### Finding the pressure that gives C (diamond) a chosen Poisson's ratio

To find the pressure at which C (diamond) has a Poisson's ratio of 0.0765 within 0.0007, runs at several settings are calculated with PBE in Quantum ESPRESSO. Calculations are available only at 0, 4, 8 and 12 GPa.

The first run, at 0 GPa, gives 0.0714. At the first setting, which lies at the edge of the range, the value was too low. The search continues on the only side left, with 4 GPa, and the result is 0.0765. The target is reached within the tolerance, and the search finishes here.